### Finding the biaxial strain in the plane normal to [001] that gives Au (fcc) a target pressure

This section finds the biaxial strain in the plane normal to [001] that gives Au (fcc) a pressure of 1.0 GPa. The tolerance is 0.1 GPa. r2SCAN calculations in the unnamed code are used. Only the settings -3, -2.5, -2, -1.5, -1 and −0.5 % can be used.

At −2.5 %, the first run gives 1.5 GPa.

So far the value is too high. We know that stretching a crystal lowers the pressure in it. The search therefore moves to −2 % and obtains 1.0 GPa.

This lies within the tolerance. The search stops here, after two runs.